## Screening crystals that contain zinc for a target density

The goal was to identify which of 11 crystals that contain zinc has a density of 4.5 g/cm³ to within 0.1 g/cm³. For this purpose, the density was calculated with PBE in the unnamed plane-wave code, one candidate after another. As a guide to the search, the table below lists the mean atomic mass of each candidate, which is already known.

```
candidate         mean atomic mass (u)
SrScZn4B2 (P4mm)                  52.0
Zn2BeO3 (P4/mmm)                  31.3
EuZnAsF (P4/nmm)                  77.8
Mg2ZnO3 (I-4m2)                   27.0
Rb2Zn (P6/mmm)                    78.8
ZnCd2Se2S (R3m)                   80.0
ZnS (rock salt)                   48.7
ZnC4 (P6/mmm)                     22.7
ZnS (I-4m2)                       48.7
ZnSn2N2 (P6/mmm)                  66.2
Zn2SiN (P6/mmm)                   43.2
```

Earlier results for crystals that contain zinc link a higher mean atomic mass to a higher density in most cases, and this tendency served as a guide in choosing among them. The first candidate, Zn2BeO3, gives a density of 3.6 g/cm³. The value falls short of the target, and we therefore selected ZnS (rock salt), whose mean atomic mass of 48.7 u is higher. Its calculation gives 4.9 g/cm³. A straight line through the last two results puts the target at a mean atomic mass of about 43.3 u. Of those left, Zn2SiN comes nearest (43.2 u), and it gives 4.5 g/cm³. This candidate is accordingly the crystal in question, which brought the search to an end.